This section asks which biaxial strain in the (0001) plane gives Ga6AsP2N3 (P3m1) a density of 5.223 g/cm³, within 0.020 g/cm³. Each run is a PBEsol calculation in VASP. We can run calculations at -2.4, -1.2, 0, +1.2 and +2.4 %, and at no other settings.

We start at -2.4 %, which gives 5.405 g/cm³. So far the value is too high. Since stretching a crystal usually lowers its density, the next run moves to the side that this points to, with 0 %, and gives 5.216 g/cm³. This is close enough to the target of 5.223 g/cm³, within the tolerance, and the search ends after two runs.